Finding the pressure that gives ScVSbP (P6_3mc) the right lattice parameter a

The aim here is to find the pressure at which the lattice parameter a of ScVSbP (P6_3mc) reaches 3.536 Å, within 0.009 Å. Calculations with PW91 in VASP 6.6.1 provide the answer. Runs are available at 0, 5, 10, 15 and 20 GPa and at no other settings.

A first calculation at 0 GPa yields 3.639 Å. It is known that pressure usually shortens the lattice parameters. Since the value found so far is too high, the search shifts accordingly to 10 GPa, where the result is 3.534 Å. This result is close enough to the target of 3.536 Å, and the search stops. An interpolation between the runs puts the point of exactly 3.536 Å at roughly 9.81 GPa.